The task was to find, among 13 point defects in crystals that contain barium, one whose maximum gap near the Fermi level was 3.19 eV within 0.10 eV. Candidates were calculated one at a time with PBEsol in GPAW 26.7.0. From earlier calculations, the candidates had the following values of change in volume per atom:

\begin{tabular}{lrrr}
\hline
candidate & crystal structure & defect & change in volume (\%) \\
\hline
BaGa4Se7 & Pc & Sb-doped, cell of 24 atoms & 1.75 \\
Ba2PbO4 & I4/mmm & 12.5\% Cl & 16.16 \\
BaIF & P4/nmm & 25\% S & -2.01 \\
BaTiO3 & P4mm & 25\% Mg & 1.62 \\
BaSrScTaO6 & F-43m & Hf-doped, cell of 40 atoms & 0.50 \\
BaZrO3 & cubic perovskite & Pb-doped, cell of 35 atoms & -0.15 \\
Ba3Sr3P4O16 & C2/m & Cl-doped, cell of 26 atoms & 13.42 \\
BaTe2 & I4/mcm & 12.5\% Cs & 1.76 \\
BaNa4S2I2 & P4/mmm & 25\% Te & -0.83 \\
BaF2 & fluorite & Y-doped, cell of 24 atoms & -4.01 \\
BaS & I4/mmm & 6.25\% Sb, +1\% biaxial strain in the (001) plane & 0.75 \\
Ba2TiSnO6 & Fm-3m & Sb-doped, cell of 40 atoms & 2.36 \\
BaZrS3 & Pnma & 4.17\% Cl & 0.04 \\
\hline
\end{tabular}

Earlier results for point defects in crystals that contain barium showed that those with a larger change in volume per atom mostly had a smaller maximum gap near the Fermi level, and this guided the choice.

The first candidate was BaZrS3 with 4.17% Cl, with a maximum gap near the Fermi level of 0.93 eV. This was too low, so the next candidate had a smaller change in volume per atom: BaIF with 25% S, at −2.01 %. It gave 3.25 eV. That matched the target of 3.19 eV, so the search stopped after two runs.